Search over pressure for the target density of K2Sr8Si3S5 (Fmm2)

The aim here is to find the pressure at which K2Sr8Si3S5 (Fmm2) has a density of 3.16 g/cm³, to within 0.01 g/cm³. The runs were done with PBE in VASP 6.6.1. Bear in mind that we can only look at 0, 0.5, 1 and 1.5 GPa, since those are the settings for which runs can be done here.

At 0 GPa, the starting point, the result is 3.08 g/cm³. The value so far is too low. Since pressure raises the density, the next setting to try is 1 GPa, which gives 3.22 g/cm³. A straight-line estimate through the last two runs lands at about 0.57 GPa. Since 0.5 GPa is the nearest available setting, that was run next, giving 3.15 g/cm³. The search is finished: the result lies within the tolerance, reached in three runs.